Which of 11 crystals of space group Fm-3m has a longitudinal speed of sound of 6.8 km/s, within 0.2 km/s? Each candidate is calculated in turn. The calculations use PET-OMAD-S in UPET.

Each candidate already has a calculated mean nearest-neighbour distance. The values are as follows.

```
candidate,mean nearest-neighbour distance (Å)
Ba2ZrTiO6,2.17
Nb3Ag,2.82
Rb2InAgBr6,2.92
K2TaPO6,1.95
Cs2InAgBr6,2.93
Cr3W,2.52
Sr2RuH6,1.92
RbW2O6,2.03
K2InAgBr6,2.91
Cs2AgBiBr6,3.00
K2TaNbO6,2.16
```

The candidates are crystals of space group Fm-3m. For such crystals of space group Fm-3m, earlier results link a larger mean nearest-neighbour distance with a lower longitudinal speed of sound in most cases. The choice relies on this link. First candidate: RbW2O6. The calculation gives 7.2 km/s. The result is above the target. So a crystal with a larger mean nearest-neighbour distance comes next: K2TaNbO6, at 2.16 Å. It yields 7.6 km/s. The value for K2TaNbO6 lies further off than before. Other things besides the mean nearest-neighbour distance matter. The search proceeds. To bring the value down, a crystal with a larger mean nearest-neighbour distance is needed. Ba2ZrTiO6, with a mean nearest-neighbour distance of 2.17 Å, gives 6.8 km/s. It matches the target of 6.8 km/s. The search stops after three runs.